The aim is to find, among 16 crystals of four elements, one with a formation energy of -0.417 eV/atom, to within 0.100 eV/atom. Candidates are calculated one after another with PBEsol, using VASP. Here are the mean nearest-neighbour distances of all candidates, taken from earlier calculations.

| candidate | structure | mean nearest-neighbour distance (Å) |
|---|---|---|
| TaNbCN | P6_3mc | 2.182 |
| TiSn3Te4S4 | C2/m | 2.628 |
| TiCo2MoSi2 | Pmc2_1 | 2.345 |
| Al2GaAsN4 | I-42m | 1.946 |
| Mn2CuBiSe4 | Cm | 2.454 |
| Ga3InAs3P | Amm2 | 2.453 |
| MgHfAl2O6 | R32 | 1.904 |
| Na2CaZrO4 | P-1 | 2.192 |
| CsRbSCl6 | P4/nmm | 2.578 |
| WSiC2O8 | Pm | 1.481 |
| CuAgPdSn | Pm | 2.727 |
| TaWMoN3 | Amm2 | 2.174 |
| Fe2Co3Ni3Pd | P31m | 2.445 |
| SrZr2PbO6 | I-42m | 2.193 |
| Fe4Sb2TeSe | P-6m2 | 2.487 |
| HgSnPbSe3 | P3m1 | 2.928 |

The choice is guided by a trend seen earlier for crystals of four elements. Those with a larger mean nearest-neighbour distance mostly show a higher formation energy.

For MgHfAl2O6, the first candidate, the result is -3.096 eV/atom. The result is too low. We move to a crystal with a larger mean nearest-neighbour distance, HgSnPbSe3 (2.928 Å), which gives -0.350 eV/atom. Since this lies within the tolerance, the search ends with this crystal.